Effective electron mass among crystals of space group C2/m

Target: effective electron mass of 0.79 mₑ, tolerance 0.02 mₑ, among 9 crystals of space group C2/m. Effective electron mass is computed per candidate, using PBEsol in VASP. Earlier calculations supply band gap for all candidates, listed below.

| candidate | band gap (eV) |
|---|---|
| Bi4BrNO4 | 0.489 |
| Zn2SbAsO7 | 1.232 |
| Sc6AlInN8 | 0.491 |
| ZrW2O8 | 2.940 |
| Mg4ZrHfO8 | 4.039 |
| Mg6ZnO7 | 3.656 |
| RbAuCl3 | 0.574 |
| NaLiS2 | 1.364 |
| Cd3SiGe2N6 | 0.674 |

Earlier results on crystals of space group C2/m show a trend: where band gap is larger, effective electron mass is mostly larger. Candidates are chosen with this in mind.

1. The first crystal calculated is RbAuCl3, with an effective electron mass of 0.20 mₑ.
2. The result is below target, so ZrW2O8, with a larger band gap of 2.940 eV, is next. It gives 0.79 mₑ.

Target met. This crystal ends the search after two runs.